At which biaxial strain in the (0001) plane does Ga4SeS3 (P3m1) have an effective hole mass of 0.24 mₑ? A deviation of up to 0.01 mₑ is accepted. The search uses PBE+D3(BJ) calculations run in VASP. Runs are possible only at the following settings: 0, +1.2, +2.4 and +3.6 %.

At 0 %, the first run gives 0.35 mₑ. Step one took the extreme setting. The value came out too high. This leaves settings on a single side. +1.2 % is chosen next. The result is 0.31 mₑ. The last two results define a straight line. It meets the target near +3.3 %. The next run is at +3.6 %, the nearest available setting, and gives 0.24 mₑ. At +3.6 % the value is 0.24 mₑ. This is close enough to 0.24 mₑ. In total, three runs were made.